### A search for surface energy among films that contain cadmium

Here we search 10 films that contain cadmium for a surface energy of 0.54 J/m², to within 0.04 J/m². Each candidate is calculated in turn with MACE-MPA-0+D3(BJ), using MACE.

From previous calculations, the mean nearest-neighbour distance of every candidate is known. The table lists them.

```
candidate         crystal structure   film  mean nearest-neighbour distance (Å)
Zn4CdSe5(100)                 I-4m2  6.2 Å                                 2.45
HgCdSe2(11-20)                 P3m1  4.4 Å                                 2.61
Be4CdSe5(100)                 I-4m2  5.6 Å                                 2.24
ZnCdO2(11-20)                   R3m  5.1 Å                                 1.98
Mg2ZnCdO4(11-20)               P3m1  5.0 Å                                 1.96
MgCdSe2(11-20)                  R3m  4.3 Å                                 2.53
Cd4Te2SeS(010)                   Cm  4.4 Å                                 2.60
Cd2PCl(11-20)                  P3m1  8.6 Å                                 2.53
CdO(10-10)                 wurtzite  9.4 Å                                 2.16
AlInCdO4(11-20)                 R3m  5.0 Å                                 1.96
```

Previous results for films that contain cadmium point to a simple pattern. Where the mean nearest-neighbour distance is larger, the surface energy is mostly lower, and the search follows that.

The first candidate is Cd2PCl(11-20), with a surface energy of 0.28 J/m².

The result is below the target. Moving to a smaller mean nearest-neighbour distance, we try Be4CdSe5(100) (2.24 Å), which gives 0.64 J/m².

Above target. Next is Zn4CdSe5(100), chosen for its larger mean nearest-neighbour distance (2.45 Å), and it gives 0.55 J/m².

That matches 0.54 J/m² closely enough, so this crystal is the one.